Using VASP with HSE06, we calculate the electron affinity of 8 films with (001) faces one at a time until one comes within 0.2 eV of 0.9 eV. The structures used here come from a prior relaxation with PBE.

The band gap of every candidate is already known from earlier calculations. The table below collects these values.

| candidate | crystal structure | film | band gap (eV) |
|---|---|---|---|
| LiCl(001) | rock salt | 10.3 Å | 7.0 |
| Ge5S2O8(001) | – | 9 Å, S at the surface | 2.7 |
| Si2GeO6(001) | – | 8 Å, Ge at the surface | 2.9 |
| CsGaS2(001) | C2/c | 5.5 Å | 3.8 |
| Si2GeN4(001) | P2_1/m | 13.6 Å | 2.6 |
| SiO2(001) | P4_12_12 | 5.3 Å | 5.0 |
| GeSnO4(001) | P2/c | 5.1 Å | 4.3 |
| Cs2CdF4(001) | I4/mmm | 22.3 Å | 5.9 |

Among films with (001) faces, earlier results indicate that the band gap and the electron affinity tend to move in opposite directions. This is used to guide the choice.

We begin with Si2GeN4(001), whose electron affinity comes out as 4.0 eV. With the result above the target, we try SiO2(001), whose band gap of 5.0 eV is larger. Its result is 4.3 eV. The outcome for SiO2(001) runs against the rule of thumb, so the band gap cannot be all that matters. We proceed with the remaining candidates. With the result above the target, we try LiCl(001), whose band gap of 7.0 eV is larger. Its result is 1.0 eV. So this crystal is the one sought, found in three runs.